**Which of the crystals that contain zinc meets the formation energy requirement**

Out of 13 crystals that contain zinc, one with a formation energy of -2.18 eV/atom is wanted, within 0.10 eV/atom. The formation energy of each candidate is calculated separately, with PBE in Quantum ESPRESSO 7.5.

The following table gives the volume per atom of the candidates, based on earlier calculations.

```
candidate     structure  volume per atom (Å³)
Zn2Cd2SiGeS8       C2/m                  20.4
ZnAg2GeH8          P3m1                  15.1
ZnCd2TeSe2         P3m1                  29.7
Ti2ZnNiO6            R3                  10.4
MgTi2ZnO6            R3                  10.6
Zn2Cd2TeSe3        Pmm2                  28.1
Zn2CuO3          P6_3mc                  12.1
Mg3Zn2O5           R-3m                   9.8
Mg3ZnO4           Pm-3m                   9.8
ZnBeCdS3           P3m1                  20.0
ZnS                 R3m                  20.3
Zn2InAuSe4        I-42m                  25.9
ZnSnN2             R-3m                  11.6
```

Earlier results for crystals that contain zinc show that those with a larger volume per atom mostly have a higher formation energy. This guides the choice of candidates.

A first calculation for ZnSnN2 gives a formation energy of 0.33 eV/atom. The result is above the target. We therefore move to a crystal with a smaller volume per atom, namely Mg3Zn2O5 (9.8 Å³), which gives -2.12 eV/atom. This crystal meets the requirement, and the search ends here.